CuPt3 (Pmmm), uniaxial stress. Want -1.672 GPa, within 0.400 GPa. Will scan strain along [001] under uniaxial stress. MEAM calculations in LAMMPS 22 Jul 2025. Settings are limited to -2.4, -1.2, +1.2 and +2.4 %. Other values cannot be run.

Run 1, at +2.4 %, gives 2.859 GPa. The result is too high. From physics, more stretching needs more tensile stress. So the search goes to +1.2 %. It gives 1.520 GPa. A line through the last two points hits the target near -1.7 %. Closest option is -1.2 %. Got -1.900 GPa. This meets the target of -1.672 GPa. Done after three runs.